Setting the volume per atom of In2Te3 (R-3m) by varying the strain along [0001] under uniaxial stress

Using rVV10 in the unnamed plane-wave code, we search for the strain along [0001] under uniaxial stress at which the volume per atom of In2Te3 (R-3m) equals 31.859 Å³, give or take 0.040 Å³. Since calculations could be done at -2.4, -1.2, 0, +1.2 and +2.4 % only, the question must be answered among these values.

The search opens with a run at 0 %, which gives 32.211 Å³.

Because stretching a crystal usually gives it more volume and the current value is too high, the search moves to -2.4 %. The result there is 31.882 Å³.

The result is therefore acceptable and no further runs are needed.